We're searching for the biaxial strain in the (001) plane that gives Co2NiSi6 (I4/mmm) a volume per atom of 13.4 Å³, plus or minus 0.1 Å³, by running PBE in SIESTA at several settings. Runs exist for -2.4, -1.2, 0, +1.2 and +2.4 %. Those are the only settings we can pick from.

We start at 0 % and get 13.1 Å³. The current value is too low. It is known that stretching a crystal usually gives it more volume. Following that, the next setting is +2.4 %, with a result of 13.4 Å³. That meets the target of 13.4 Å³ within the tolerance. The search took two runs in total.